### The volume per atom of crystals of space group P3m1 and the search for a target value

To find the crystal among 11 crystals of space group P3m1 whose volume per atom is 11.87 Å³, within 0.60 Å³, the candidates were calculated one by one with GPAW 26.7.0 at the PBE level.

For each candidate, the mean atomic mass is already known, as shown in the table below.

| candidate | mean atomic mass (u) |
|---|---|
| NaNbO2 | 37 |
| SrPbO3 | 69 |
| Zn3Hg5SeS7 | 94 |
| Cu2AgSn | 88 |
| Ni2BrN | 53 |
| Cd2HgS3 | 87 |
| CdNiS2 | 59 |
| Ca3Se2S | 52 |
| Ta3Nb3C4 | 87 |
| TiNb3SiC3 | 49 |
| Zn3HgTe4 | 113 |

Among crystals of space group P3m1, previous results suggest that when the mean atomic mass is higher, the volume per atom is mostly larger too, so this relation was used to select candidates. Starting with Cu2AgSn, the volume per atom comes out as 16.44 Å³. As this is too high, a crystal with a lower mean atomic mass was needed, so SrPbO3 (mean atomic mass of 69 u) came next and gave 15.43 Å³. The value is above the target, so the search moves to a candidate with a lower mean atomic mass. This is CdNiS2, whose mean atomic mass is 59 u, and it gives 20.81 Å³. This does not fit the rule of thumb, since the result for CdNiS2 is further from the target, which means that more than the mean atomic mass is involved, and the search continues. Since the result is too high, I chose a crystal with a lower mean atomic mass next, namely NaNbO2 (37 u), and it gives 11.63 Å³. This value is sufficiently close to the target, so this crystal is the one the search was aiming for.